Screening of crystals of three elements for a target minimum direct gap

Which of 10 crystals of three elements has a minimum direct gap of 2.7 eV, to within 0.1 eV, is determined by calculating one candidate after another with SCAN in VASP. Structural relaxation was carried out with r2SCAN before the calculations reported here.

The following table gives the known mean atomic mass of each candidate.

| candidate | mean atomic mass (u) |
|---|---|
| Cd2TeSe (P-4m2) | 107.8 |
| ZnCu2O4 (I4_1/a) | 36.6 |
| K2SnAs2 (Ibam) | 69.3 |
| TaCuS3 (Pnma) | 68.1 |
| K3TaO8 (I-42m) | 35.5 |
| Mg5Te4S (I-4m2) | 66.4 |
| K2PtBr6 (Fm-3m) | 83.6 |
| ZnPbS2 (P-4m2) | 84.2 |
| ZrSiO4 (I4_1/amd) | 30.6 |
| NbGaO4 (C2/m) | 37.8 |

Candidates were chosen with reference to earlier results for crystals of three elements, which show that a higher mean atomic mass mostly goes with a smaller minimum direct gap.

The search is started with K3TaO8, which gives 3.9 eV. As the value exceeds the target, a candidate with a higher mean atomic mass is chosen, namely Mg5Te4S (66.4 u), which yields 2.7 eV. As this value lies within the tolerance of the target, the search among the crystals was concluded with this candidate.